The question is which of 16 crystals of space group Imm2 has a maximum zone-centre phonon frequency without LO shift of 286.5 cm⁻¹, to within 10.0 cm⁻¹. We answer it with LDA calculations in VASP 6.6.1, one candidate at a time.

The following table gives the mean nearest-neighbour distance of each candidate as obtained in earlier calculations.

```json
[
  {"candidate": "Si2Ge3Sn", "mean nearest-neighbour distance (Å)": 2.4128},
  {"candidate": "TaNbAs2", "mean nearest-neighbour distance (Å)": 2.5909},
  {"candidate": "Al4GaAs5", "mean nearest-neighbour distance (Å)": 2.4398},
  {"candidate": "In3SbAsP", "mean nearest-neighbour distance (Å)": 2.6166},
  {"candidate": "MgZn2Te3", "mean nearest-neighbour distance (Å)": 2.6270},
  {"candidate": "Si4GeSn5", "mean nearest-neighbour distance (Å)": 2.5231},
  {"candidate": "MgZn2O3", "mean nearest-neighbour distance (Å)": 1.9480},
  {"candidate": "Ga2S3", "mean nearest-neighbour distance (Å)": 2.2324},
  {"candidate": "MgZn2Se3", "mean nearest-neighbour distance (Å)": 2.4360},
  {"candidate": "Al2Ga2InP5", "mean nearest-neighbour distance (Å)": 2.3673},
  {"candidate": "TaNbP2", "mean nearest-neighbour distance (Å)": 2.5040},
  {"candidate": "SrCaHf2O6", "mean nearest-neighbour distance (Å)": 2.1126},
  {"candidate": "ZnCdHgS3", "mean nearest-neighbour distance (Å)": 2.4098},
  {"candidate": "Al3As2P", "mean nearest-neighbour distance (Å)": 2.3879},
  {"candidate": "ZnCdHgTe3", "mean nearest-neighbour distance (Å)": 2.7008},
  {"candidate": "GaIn2Sb3", "mean nearest-neighbour distance (Å)": 2.6838}
]
```

The choice follows a trend from earlier results for crystals of space group Imm2: those with a larger mean nearest-neighbour distance mostly show a lower maximum zone-centre phonon frequency without LO shift.

1. The first candidate, ZnCdHgS3, gives 307.1 cm⁻¹.
2. This is too high, so we turn to a crystal with a larger mean nearest-neighbour distance: MgZn2Se3, with 2.4360 Å, gives 301.8 cm⁻¹.
3. Since the result is too high, the next candidate has a larger mean nearest-neighbour distance. For Al4GaAs5 (2.4398 Å), we obtain 366.7 cm⁻¹.
4. Here Al4GaAs5 breaks the expected trend, ending further from the target, and mean nearest-neighbour distance therefore cannot decide alone. The search continues. To bring the value down, we select Si4GeSn5, whose mean nearest-neighbour distance of 2.5231 Å is larger, and obtain 377.9 cm⁻¹.
5. The result for Si4GeSn5 moves away from the target, against the rule of thumb, so mean nearest-neighbour distance alone does not determine the outcome. We continue the search. Being above the target, this points to a crystal with a larger mean nearest-neighbour distance, and MgZn2Te3, at 2.6270 Å, yields 268.4 cm⁻¹.
6. The straight line through the last two results meets the target at a mean nearest-neighbour distance of about 2.6098 Å, so In3SbAsP, with 2.6166 Å, comes next. It gives 292.0 cm⁻¹.

This crystal therefore matches the target of 286.5 cm⁻¹, and the search stops after six runs.